Which of 13 crystals that contain sulfur has a minimum direct gap of 2.446 eV, within 0.080 eV? The minimum direct gap is calculated for one candidate at a time, with r2SCAN+D3(BJ) in the unnamed plane-wave code. Listed below, for each candidate, is the mean nearest-neighbour distance as obtained in earlier calculations.

```
candidate	structure	mean nearest-neighbour distance (Å)
Zn5Te2Se2S	R3m	2.46
WMoTe2S2	Cm	2.50
Sc4Se2SO3	C2	2.26
InS	C2/m	2.55
Sn3Se5S	Cm	2.66
H3C4S	P2_1/c	1.20
H12C11S	P-1	1.17
Cu2SO4	Fddd	1.60
C4S3F4	P-1	1.49
ZrS2	R-3m	2.56
In3TeSeS	Cm	2.63
AlAgS2	P3m1	2.40
HfS2	Fd-3m	2.54
```

Earlier results for crystals that contain sulfur show that those with a larger mean nearest-neighbour distance mostly have a smaller minimum direct gap. This was used to guide the choice of candidates.

1. For the first candidate, Sn3Se5S, a value of 1.079 eV is found.
2. A crystal with a smaller mean nearest-neighbour distance is required, as the last value is too low. C4S3F4, whose mean nearest-neighbour distance is 1.49 Å, yields 2.441 eV.

The target of 2.446 eV is matched within the tolerance by this crystal, and the search was closed after two runs.